One by one, 9 crystals of the CsCl type are calculated with MACE-MPA-0 in MACE, with the goal of finding an elastic constant C44 of 49.7 GPa within 4.0 GPa.

Earlier calculations give the mean nearest-neighbour distance of each candidate, as listed in the following table.

```
candidate,mean nearest-neighbour distance (Å)
AlIn,3.052
MnNi,2.541
TiZn,2.718
HfCo,2.726
MnPd,2.703
LiPb,3.096
MnPt,2.698
TiPt,2.757
LiCu,2.559
```

The choice of candidates is guided by earlier results for crystals of the CsCl type, in which a larger mean nearest-neighbour distance usually came with a lower elastic constant C44. The search starts with MnPd, whose elastic constant C44 is found to be 89.1 GPa. As the value is too high, the next candidate should have a larger mean nearest-neighbour distance. For TiPt, with 2.757 Å, the calculation gives 51.9 GPa. The search thus ends with this crystal, which matches the target of 49.7 GPa within the tolerance. In total it took two runs.